I go through 11 crystals that contain sodium one by one, calculating the band gap with PBEsol in GPAW, until one is within 0.200 eV of 6.079 eV. For each candidate the formation energy is already known from earlier calculations, as follows.

```
candidate            formation energy (eV/atom)
Cs2NaYCl6 (Fm-3m)                       -2.2199
Na2Cd3Se4 (P-43m)                       -0.6690
NaLi5CdBr8 (Immm)                       -1.5379
Na3ICl2 (C2/c)                          -1.6839
CsNaGeH6 (F-43m)                         0.0155
CsNaPb2Br6 (P4/mmm)                     -1.2462
CsNaGeCl6 (F-43m)                       -1.3371
Na3Au (Fm-3m)                           -0.1329
NaPb3 (Cu3Au type)                      -0.1376
NaBH4 (P4_2/nmc)                        -0.3348
NaF (rock salt)                         -2.6975
```

I go by a trend from earlier results for crystals that contain sodium: the ones with a higher formation energy mostly have a smaller band gap.

Run 1 is Na3ICl2, giving 3.801 eV. Since the value is too low, I pick NaF, whose formation energy is lower at -2.6975 eV/atom. Result: 6.188 eV. This crystal meets the target of 6.079 eV, and the search is over.